This page records a search among 9 crystals that contain zinc for a band gap of 1.0 eV (tolerance 0.1 eV). Each candidate was calculated individually with LDA as implemented in CP2K.

The table below gives, for each candidate, the formation energy obtained in earlier calculations.

```
candidate	formation energy (eV/atom)
ZnHg3TeSe2S (Pm)	-0.2723
ZnO (wurtzite)	-1.6441
ZnAl (Cmmm)	0.0853
Mg2ZnCl6 (C2/m)	-1.7848
MgZnO2 (P4/mmm)	-2.2090
ZnPbTe2 (P6_3mc)	-0.2064
Zn4CdSe5 (I-4m2)	-0.6459
ZnCdHgS3 (Imm2)	-0.6111
Mg2ZnCuO4 (P4/mmm)	-1.9964
```

For crystals that contain zinc, earlier results indicate that the band gap is mostly smaller where the formation energy is higher. The choice of candidates follows this tendency.

The search begins with ZnPbTe2, which gives 0.2 eV. The next candidate is Zn4CdSe5, selected for its lower formation energy of −0.6459 eV/atom, since the previous value was too low. Its result is 1.0 eV. This is the crystal that was looked for, and the search concludes after two runs.